**Finding the biaxial strain in the (001) plane that gives SiGeSn2O8 (Pm) a target band gap**

Using CP2K 2026.2 at the PBE+D3(BJ) level, we searched for the biaxial strain in the (001) plane giving SiGeSn2O8 (Pm) a band gap of 0.975 eV, within 0.009 eV. Calculations can only be run at the following settings: 0, +0.5, +1 and +1.5 %.

The run at 0 % comes out at 1.097 eV.

Starting from an extreme setting gave a value above the target. That leaves only the settings on one side, and +1 % comes next, at 0.977 eV. That is within the tolerance of the target, so the search stops here.